Using PBEsol in GPAW 26.7.0, I searched for the share of Si replaced by Ge at which the calculated density of Pd3PtSi4 (Cmc2_1) equals 10.53 g/cm³ to within 0.08 g/cm³. Calculations can be carried out only at the following settings: 0, 25, 50, 87.5 and 100 %.

I started the search at 0 %, which gave 8.86 g/cm³. My first run, at an end of the range of settings, fell short of the target. With every remaining setting on one side of it, I continued with 25 % and obtained 9.29 g/cm³. A linear estimate from the last two runs places the target near 97 %. I therefore ran at 100 %, the closest setting available, and obtained 10.51 g/cm³. This is close enough to 10.53 g/cm³ to fall within the tolerance, so no further runs were needed.